We look for a maximum zone-centre phonon frequency without LO shift of 481.70 cm⁻¹, within 20.00 cm⁻¹, among 13 crystals of space group P3m1. One crystal is calculated at a time. The method is PBEsol, and the program is VASP.

Previously calculated values of the bulk modulus are shown below. Each row is one candidate.

```json
[
  {"candidate": "Zn3CdTe2Se2", "bulk modulus (GPa)": 51.67},
  {"candidate": "Ga3InAs2N2", "bulk modulus (GPa)": 87.37},
  {"candidate": "MgBeCdS3", "bulk modulus (GPa)": 65.65},
  {"candidate": "BeCd2Te2Se", "bulk modulus (GPa)": 46.16},
  {"candidate": "Be5CdSe6", "bulk modulus (GPa)": 71.68},
  {"candidate": "Mg4SiGeO8", "bulk modulus (GPa)": 117.70},
  {"candidate": "MgHg2S3", "bulk modulus (GPa)": 58.96},
  {"candidate": "MgZn2HgS4", "bulk modulus (GPa)": 66.57},
  {"candidate": "Ga3SbAs2", "bulk modulus (GPa)": 61.42},
  {"candidate": "GaIn2P3", "bulk modulus (GPa)": 70.63},
  {"candidate": "Ga6Sb3As2P", "bulk modulus (GPa)": 60.20},
  {"candidate": "Be3HgSeS3", "bulk modulus (GPa)": 78.20},
  {"candidate": "Si7Sn", "bulk modulus (GPa)": 82.48}
]
```

The choice of candidate relies on earlier results for crystals of space group P3m1. In those results, the maximum zone-centre phonon frequency without LO shift is mostly higher where the bulk modulus is higher.

First, GaIn2P3 is calculated. It gives 356.65 cm⁻¹.

This is too low. So a crystal with a higher bulk modulus is next: Si7Sn, with 82.48 GPa. It gives 482.98 cm⁻¹.

This matches the target of 481.70 cm⁻¹ within the tolerance. The search ends with this crystal.